### Which biaxial strain in the (0001) plane gives the wanted density for Cr2WMoN4 (P3m1)

The question was which biaxial strain in the (0001) plane brings the density of Cr2WMoN4 (P3m1) to 10.330 g/cm³, give or take 0.020 g/cm³. I answered it with PBE runs in SIESTA. Keep in mind that the settings are limited to -3, -2, -1 and 0 %.

First I tried 0 %. The result was 9.872 g/cm³. The value is too low. From physics, stretching a crystal usually lowers its density. So the next run uses -1 %. The result is 10.022 g/cm³. A straight line through the last two runs reaches the target at about -3.1 %. The nearest available setting is -3 %. It gave 10.336 g/cm³. This lies within the tolerance of the target. The search took three runs.